# The biaxial strain in the (010) plane at which V2ZnO6 (C2/m) reaches a desired effective hole mass

We look for the biaxial strain in the (010) plane that brings the effective hole mass of V2ZnO6 (C2/m) to 1.177 mₑ, within 0.004 mₑ, using PBEsol calculations in VASP 6.6.1. Each candidate setting must come from this list: -3, -1.5, 0, +1.5 and +3 %.

At 0 %, the calculation returns 1.208 mₑ. Too high. To find the direction, we add a run at -3 % and obtain 1.166 mₑ. The target lies between the results at -3 % and 0 %, so we try -1.5 % in between. It gives 1.175 mₑ. That meets the target of 1.177 mₑ within the tolerance, so no further runs are needed.